Searching crystals that contain lead for a target minimum direct gap

Among 13 crystals that contain lead, we seek one whose minimum direct gap is 2.252 eV within 0.090 eV, calculating candidates one by one with optB86b-vdW in VASP. For each candidate, the mean nearest-neighbour distance is known from earlier calculations and appears in the following table.

| candidate | mean nearest-neighbour distance (Å) |
|---|---|
| MgPb5Te3Se3 (P3m1) | 2.9028 |
| HfPbO3 (P4mm) | 2.1490 |
| ZnPbSe2 (P3m1) | 2.5864 |
| Pb4TeSe3 (Pm-3m) | 3.1259 |
| ZnPbTe2 (P3m1) | 2.7722 |
| Pb3Se2S (P-3m1) | 3.0326 |
| SnPbO3 (P4mm) | 2.1509 |
| Pb4TeSeS2 (Pm) | 2.9075 |
| MgPbS2 (P3m1) | 2.5467 |
| PbZrO3 (P4mm) | 2.1486 |
| ZnPbS2 (P3m1) | 2.4656 |
| PbBr2 (Cmce) | 3.0381 |
| HfPbSO2 (P4/mmm) | 2.3257 |

Among crystals that contain lead, a larger mean nearest-neighbour distance mostly goes with a smaller minimum direct gap, according to earlier results. The search uses this trend to pick the next candidate. HfPbO3 comes first and gives 2.650 eV. With the result above the target, the search moves to a larger mean nearest-neighbour distance and takes HfPbSO2 (2.3257 Å), which gives 1.523 eV. From a linear estimate, the target should correspond to a mean nearest-neighbour distance of about 2.2114 Å. Next is SnPbO3, whose mean nearest-neighbour distance of 2.1509 Å is nearest to that, giving 2.035 eV. After three runs, the search stops short of its aim. The accumulated results and the guiding rule place the mean nearest-neighbour distance of the wanted crystal between 2.1490 Å and 2.1509 Å. None of the remaining candidates lies in that interval, and the nearest value obtained was 2.035 eV, for SnPbO3.